Films that contain gallium: crystal with a given electron affinity

Of 14 films that contain gallium, one with an electron affinity of 3.48 eV, within 0.04 eV, is sought. Each candidate is calculated in turn with r2SCAN+rVV10 in VASP 6.6.1. The crystal structures were relaxed beforehand with r2SCAN. The table lists the band gap of each candidate as obtained in earlier calculations.

```
candidate	crystal structure	film	band gap (eV)
GaAlAs2(11-20)	R3m	8.0 Å	1.4
Ga2PN(11-20)	R3m	7.0 Å	1.3
Ga2O3(0001)	R-3c	4.5 Å	2.8
Ga2SbAs(11-20)	P3m1	8.3 Å	1.3
AlGaS3(010)	Cc	12.8 Å	2.5
Ga2InSb3(100)	I-4m2	8.8 Å	0.7
GaInS3(110)	C2/m	11.0 Å	0.5
GaIn2Sb3(010)	Imm2	13.5 Å	0.5
AlGa2As3(11-20)	P3m1	10.0 Å	1.1
Ga2AsN(11-20)	R3m	5.4 Å	0.6
GaInAsN(11-20)	P3m1	7.5 Å	0.8
GaSb(10-10)	wurtzite	15.2 Å	0.6
ScAl2GaO6(10-10)	P-3m1	10.9 Å	3.0
Al2GaN3(11-20)	P-3m1	8.7 Å	0.9
```

Earlier results for films that contain gallium show that those with a larger band gap mostly have a smaller electron affinity. This guides the choice among the candidates.

1. The first candidate is Ga2InSb3(100). Its electron affinity: 4.02 eV.
2. Too high, so a crystal with a larger band gap is next: Ga2PN(11-20), with band gap 1.3 eV. It gives 4.25 eV.
3. The result for Ga2PN(11-20) moved away from the target, against the rule of thumb. So band gap is not all that counts. The search continues. Since the last result is too high, the next candidate has a larger band gap: Ga2O3(0001), at 2.8 eV, giving 3.48 eV.

This meets the target of 3.48 eV, so the search ends with this crystal.